Among 10 films that contain phosphorus, we look for a minimum direct gap of 1.7 eV. A deviation of up to 0.1 eV is accepted. Candidates are calculated one by one with PBE, using the unnamed code. From earlier calculations, the mean nearest-neighbour distance of each candidate is known:

```
candidate          crystal structure                    film  mean nearest-neighbour distance (Å)
Al5As2P3(11-20)                  R3m                   7.9 Å                                 2.38
Al2AsP(110)                        –  8 Å, As at the surface                                 2.37
Ga2SbP(11-20)                    R3m                   4.1 Å                                 2.40
Ga5InAs3P3(10-10)               P31m                  12.0 Å                                 2.41
Al4SbAsP2(11-20)                 R3m                   8.1 Å                                 2.41
BP(11-20)                       R-3m                   9.7 Å                                 1.83
ScPO4(100)                       I-4                   8.6 Å                                 1.60
Al5As3P2(11-20)                  R3m                   8.0 Å                                 2.40
GaInSbP(11-20)                   R3m                   6.4 Å                                 2.54
AlGaIn2P4(010)                    Cm                   4.0 Å                                 2.37
```

Earlier results for films that contain phosphorus show that a larger mean nearest-neighbour distance mostly goes with a smaller minimum direct gap. This guides the choice.

The search begins with Al5As3P2(11-20), which gives 1.4 eV. Below the target. Next candidate: Al2AsP(110), with a smaller mean nearest-neighbour distance of 2.37 Å. Result: 1.7 eV. This is the crystal we wanted. It took two runs.